# Selecting a crystal by lattice parameter a among crystals with the Heusler structure that contain silver

vdW-DF-C09 calculations in SIESTA 5.4.2 are run one candidate at a time to find which of 8 crystals with the Heusler structure that contain silver has a lattice parameter a of 6.624 Å, within 0.030 Å. Below, the known mean atomic mass is given for each candidate.

<table>
<tr><th>candidate</th><th>mean atomic mass (u)</th></tr>
<tr><td>LiMg2Ag</td><td>40.86</td></tr>
<tr><td>MgAlAg2</td><td>66.76</td></tr>
<tr><td>MgCdAg2</td><td>88.11</td></tr>
<tr><td>MgZnAg2</td><td>76.36</td></tr>
<tr><td>MgScAg2</td><td>71.25</td></tr>
<tr><td>LaMgAg2</td><td>94.74</td></tr>
<tr><td>LaInAg2</td><td>117.37</td></tr>
<tr><td>MgInAg2</td><td>88.72</td></tr>
</table>

Earlier results for crystals with the Heusler structure that contain silver show that those with a higher mean atomic mass mostly have a larger lattice parameter a, and this guides the choice.

First, LaMgAg2 is calculated, giving 7.137 Å.

LiMg2Ag follows, as its mean atomic mass of 40.86 u is lower and the last result was too high. The result is 6.613 Å.

That value lies within the tolerance, and the search among crystals ends here after two runs.